### Determination of the strain along [001] under uniaxial stress at which Y2TaNbO8 (C2) attains a target effective hole mass

The aim was to find the strain along [001] under uniaxial stress for which the effective hole mass of Y2TaNbO8 (C2) equals 1.79 mₑ to within 0.01 mₑ. To this end, r2SCAN calculations were run with the unnamed plane-wave code. All structures had been relaxed previously, using PBEsol. For this search, computations are limited to the settings -1.5, -0.75, 0, +0.75 and +1.5 %.

At 0 %, a value of 1.83 mₑ was obtained in the first run. The first value lies above the target. To establish which way to proceed, a second run was carried out at −0.75 %. The result was 1.88 mₑ. According to a straight line through the last two runs, the target lies at about +0.60 %. The closest setting available, +0.75 %, gave 1.79 mₑ. The tolerance is met, and the search is concluded with three runs in total.

All runs described above are listed in the table below in the order in which they were performed.

| strain (%) | hole mass (mₑ) |
|---|---|
| 0 | 1.83 |
| −0.75 | 1.88 |
| 0.75 | 1.79 |